### The density of In4SbAs2P (Pmm2) as a function of share of In replaced by Al: locating a target value

At which share of In replaced by Al does In4SbAs2P (Pmm2) reach a density of 3.559 g/cm³, within 0.090 g/cm³? We determine this by PBE calculations with VASP. In this protocol, the allowed settings are fixed to 0, 25, 50, 75 and 100 %. Intermediate settings cannot be run.

We start at 0 % and obtain 5.204 g/cm³. Because the opening run was made at an extreme setting and already gave a value that is too high, the search can only move in one direction. We continue with 50 %, which yields 4.489 g/cm³. Since the last step moved toward the target but fell short, we continue in the same direction to 100 %, which yields 3.503 g/cm³. With this, the target of 3.559 g/cm³ is met within the tolerance, and the search stops. For reference, interpolation between the runs gives about 97.2 % for exactly 3.559 g/cm³.